## ZrZnNi4 (F-43m) and strain along [001] under uniaxial stress: a step-by-step search for a wanted density

In this example we want to find the strain along [001] under uniaxial stress at which the density of ZrZnNi4 (F-43m) comes to 9.009 g/cm³, within 0.005 g/cm³. We answer this with calculations using LDA in SIESTA. Only -1.6, -0.8, 0, +0.8 and +1.6 % are available as settings for the runs, and any answer must be chosen from among them.

We begin with a first run at 0 %, which gives 9.023 g/cm³. With a value that is too high, we can use what physics tells us to pick the next setting. In this case stretching a crystal usually lowers its density, which points toward +1.6 %, and that setting gives 8.976 g/cm³. If we draw a straight line through the two most recent results, it meets the target near +0.48 %. We therefore run at +0.8 %, the closest available setting, and get 8.999 g/cm³. No setting hits the target 9.009 g/cm³ within the tolerance. It lies between the results for 0 % and +0.8 %, two neighbouring settings, and +0.8 % is the nearer of them, with 8.999 g/cm³. A straight line between those two results would meet the target at about +0.47 %.